### Finding a crystal with the wanted Young's modulus among crystals of three elements

Using Stillinger-Weber in LAMMPS 22 Jul 2025, we go through 9 crystals of three elements one at a time, looking for a Young's modulus of 62.1 GPa within 0.8 GPa.

For reference, these are the volumes per atom of the candidates from earlier calculations.

| candidate | volume per atom (Å³) |
|---|---|
| Zn2HgSe3 (Imm2) | 24.45 |
| Cd5Te4Se (R3m) | 32.67 |
| ZnHg2S3 (P3m1) | 23.20 |
| ZnCd2Te3 (Cm) | 32.01 |
| Hg7Se3S4 (R3m) | 26.35 |
| ZnHgS2 (R3m) | 22.31 |
| Zn6Te5Se (P3m1) | 27.38 |
| Zn5CdTe6 (P3m1) | 29.26 |
| CdHg5Se6 (P31m) | 28.07 |

We can use a trend from earlier results. For crystals of three elements, the Young's modulus is mostly lower where the volume per atom is larger. Our first calculation, for Zn2HgSe3, gives 63.5 GPa. The value is too high. Going to a larger volume per atom, the next candidate is Zn6Te5Se at 27.38 Å³, giving 61.9 GPa. So this is the crystal we wanted, and the search ends here.